### Search for the strain along [100] under uniaxial stress at which Al4SbAsP2 (Pmm2) reaches a target minimum direct gap

Runs with r2SCAN in GPAW 26.7.0 determine at which strain along [100] under uniaxial stress the minimum direct gap of Al4SbAsP2 (Pmm2) comes to 1.116 eV, within 0.004 eV. Geometries come from a prior relaxation with PBE. The settings open to calculation are 0, +0.5, +1 and +1.5 %, and no others.

The search starts at 0 %, with a result of 1.055 eV. The result of the first run, made at an end of the range, is too low. Only settings on one side are left, and +0.5 % comes next, giving 1.088 eV. A linear estimate through the last two results gives about +0.92 %. Nearest available is +1 %: 1.117 eV. This meets the target within the tolerance. The search ends after three runs.